Screening crystals that contain sulfur by volume per atom

Using LDA in CP2K, I calculate the volume per atom of one candidate at a time until one of 11 crystals that contain sulfur reaches 17.5 Å³, within 0.3 Å³.

For every candidate I already know the mean atomic mass, as the following table shows.

| candidate | mean atomic mass (u) |
|---|---|
| SnBiSbS4 (I-4m2) | 83 |
| Co2SeS (P4mm) | 57 |
| CdHgS2 (P-4m2) | 94 |
| Sn6SeS5 (P-3m1) | 79 |
| Ca2Si2Te3S3 (C2/m) | 62 |
| Cd4Se3S (Pm-3m) | 90 |
| Mg7HgSe2S6 (Cm) | 45 |
| InFeH2S4 (Amm2) | 38 |
| Cd4SeS3 (Pm-3m) | 78 |
| Sn2Se3S (C2/m) | 84 |
| Al2CuSnS5 (P3m1) | 44 |

I choose the next candidate using a trend from earlier results: in crystals that contain sulfur, a higher mean atomic mass mostly comes with a larger volume per atom. I start with Sn6SeS5, whose volume per atom comes out as 23.5 Å³. To bring the value down, I go to a crystal with a lower mean atomic mass: Al2CuSnS5 (44 u). It gives 17.5 Å³. With this crystal I have found the one with 17.5 Å³, after two runs in all.